To find which of 8 crystals of space group R-3m reaches an estimated Vickers hardness of 4.3 GPa within 0.9 GPa, the candidates are calculated in turn with GFN1-xTB in tblite 0.8.0.

The following table gives the volume per atom of the candidates, as obtained in earlier calculations.

```json
[
  {"candidate": "SiGe", "volume per atom (Å³)": 23.0},
  {"candidate": "SiC4", "volume per atom (Å³)": 7.7},
  {"candidate": "AlP", "volume per atom (Å³)": 22.8},
  {"candidate": "Si5SnN8", "volume per atom (Å³)": 9.3},
  {"candidate": "BP", "volume per atom (Å³)": 12.1},
  {"candidate": "InP", "volume per atom (Å³)": 27.7},
  {"candidate": "SiSn4", "volume per atom (Å³)": 31.4},
  {"candidate": "GaAs", "volume per atom (Å³)": 25.4}
]
```

For crystals of space group R-3m, earlier results indicate that the estimated Vickers hardness is mostly lower where the volume per atom is larger. The search uses this to decide which candidate to try.

1. The first candidate is InP, with a calculated estimated Vickers hardness of 3.1 GPa.
2. Because the value is too low, the search turns to GaAs, which has a smaller volume per atom (25.4 Å³). The calculation gives 3.9 GPa.

This crystal is the one that was looked for, so the search ends here.